This search looks for the share of Al replaced by Ga that brings the shear modulus of InAlN2 (R-3m) to 113.05 GPa within 3.00 GPa. All runs use PBE in the unnamed code. For now, the runs are limited to the settings 0, 33.3, 66.7 and 100 %.

Starting at 100 %, the calculation gives 59.07 GPa. Too low at the extreme setting means the remaining settings are all on one side. The next run uses 66.7 % and returns 96.12 GPa.

Not far enough yet. Continuing in the same direction to 33.3 % gives 111.27 GPa. The search is complete after three runs, since the value meets the tolerance.